For BaSrIrO4 (I4mm), we seek the biaxial strain in the (001) plane that brings the density to 7.39 g/cm³, allowing a deviation of 0.01 g/cm³. The values come from SevenNet calculations with SevenNet-l3i5. Calculations are available at 0, +0.8, +1.6 and +2.4 % and at no other settings.

Starting at +2.4 % gives a value of 7.32 g/cm³. The value so far is too low. Since stretching a crystal usually lowers its density, the next setting is +1.6 %, which gives 7.39 g/cm³. That is close enough to the target of 7.39 g/cm³, so no further run is needed.